We're looking through 13 elemental crystals for a product of resistivity and mean free path of 8.5 ×10⁻¹⁶ Ω m², with a tolerance of 0.4 ×10⁻¹⁶ Ω m². The product of resistivity and mean free path of each candidate is calculated with PW91 in SIESTA 5.4.2 as we go.

From earlier calculations we already know the volume per atom of each candidate:

| candidate | structure | volume per atom (Å³) |
|---|---|---|
| Na | hcp | 36.58 |
| Pt | fcc | 15.66 |
| Ir | fcc | 14.56 |
| Tc | hcp | 14.58 |
| Al | I4_1/amd | 19.54 |
| Na | fcc | 36.62 |
| Al | fcc | 16.57 |
| Si | I4_1/amd | 15.67 |
| Na | C2/m | 36.57 |
| Cd | hcp | 22.13 |
| Na | bcc | 36.49 |
| Zn | hcp | 14.48 |
| Au | fcc | 18.23 |

Going by earlier results for elemental crystals, those whose volume per atom is larger mostly have a product of resistivity and mean free path that is larger. That steers the next pick.

Starting with Na (bcc), we get a product of resistivity and mean free path of 14.1 ×10⁻¹⁶ Ω m². The value is too high. A crystal with a smaller volume per atom is taken next, Cd (22.13 Å³), and gives 10.5 ×10⁻¹⁶ Ω m². The result exceeds the target, and the search turns to a smaller volume per atom. The choice is Au, at 18.23 Å³, which yields 8.6 ×10⁻¹⁶ Ω m². The crystal Au meets the target with 8.6 ×10⁻¹⁶ Ω m², after three runs.